## Dependence of the band gap of Si3Ge3N8 (P-6) on biaxial strain in the (0001) plane

A search was made for the biaxial strain in the (0001) plane that brought the band gap of Si3Ge3N8 (P-6) to 2.8 eV, within 0.1 eV, using calculations with PBE in SIESTA 5.4.2. Only the settings 0, +1.2, +2.4 and +3.6 % were accessible to the calculations.

A first calculation was carried out at +3.6 % and gave 2.0 eV. Because the opening run sat at an extreme of the range and its result fell short of the target, the search continued from the one side left open. Setting +1.2 % was tried next and yielded 2.8 eV. This value satisfied the tolerance set for the target, and the search finished after two runs in total.